At which pressure does Sn2TeS (P4/mmm) attain a volume per atom of 28.0 Å³ (tolerance 0.1 Å³)? This is addressed with PBE calculations performed in the unnamed code. Calculations are available only at the following settings: 0, 0.5, 1 and 2 GPa.

The first run, at 0 GPa, gives 29.3 Å³. The result so far is too high. Given that pressure lowers the volume per atom, 0.5 GPa is chosen next and yields 29.0 Å³. The linear estimate is 2.17 GPa. The nearest setting, 2 GPa, is calculated next and gives 28.0 Å³. The target of 28.0 Å³ is thus reached within tolerance after three runs.